### Screening crystals of space group P-3m1 that contain antimony for a specified band gap

Among 9 crystals of space group P-3m1 that contain antimony, a band gap of 0.400 eV, within 0.050 eV, is sought. Each candidate is calculated in turn with r2SCAN in VASP. All calculations used structures relaxed earlier with PBEsol.

The mean atomic mass of each candidate is already known:

| candidate | mean atomic mass (u) |
|---|---|
| BaMg2Sb2 | 86 |
| MnCr2Sb3 | 87 |
| LiSbTe2 | 96 |
| In2AuSb3 | 132 |
| LuMn2Sb2 | 106 |
| SrMg2Sb2 | 76 |
| SrCd2Sb2 | 111 |
| CaMg2Sb2 | 66 |
| SrZn2Sb2 | 92 |

Within crystals of space group P-3m1 that contain antimony, earlier results show mean atomic mass and band gap mostly moving in opposite directions, a higher mean atomic mass with a smaller band gap. This guides the search.

1. For In2AuSb3, the first candidate, the band gap is 0.000 eV.
2. The value falls short of the target, so the next candidate has a lower mean atomic mass. SrCd2Sb2, at 111 u, gives 0.372 eV.

That is close enough to the target, and this crystal is the one looked for.